Our candidates are 13 sheets that contain chlorine. The goal is an ionisation energy of 5.478 eV, within 0.100 eV. Each calculation uses PBEsol in GPAW and covers one crystal. Earlier calculations give the band gap of each candidate. Here they are.

```
candidate    band gap (eV)
CrBr2Cl               1.55
ZnCdCl4               4.14
Mg2Br3Cl              3.46
MgZnCl4               4.62
LiNbCl6               2.20
LiBiCl4               2.79
Mg2Zn2Br7Cl           3.67
ZnPbCl6               1.80
SbCl3                 2.78
MgCl2                 6.05
MgZnBrCl3             4.09
YCl3                  5.05
In2PICl2              0.15
```

To choose, we use what earlier results show for sheets that contain chlorine. Those with a larger band gap mostly have a higher ionisation energy as well.

1. Our first calculation is for Mg2Zn2Br7Cl. It gives 7.170 eV.
2. The result is too high. We move to a smaller band gap and take In2PICl2 (0.15 eV). It gives 5.250 eV.
3. The result is too low. We move to a larger band gap and take CrBr2Cl (1.55 eV). It gives 6.180 eV.

After three runs, the search stops here without a match. The results so far, read together with the rule that guided the search, put the wanted band gap between 0.15 eV and 1.55 eV. None of the untried candidates falls in that range. The closest result was for In2PICl2, at 5.250 eV.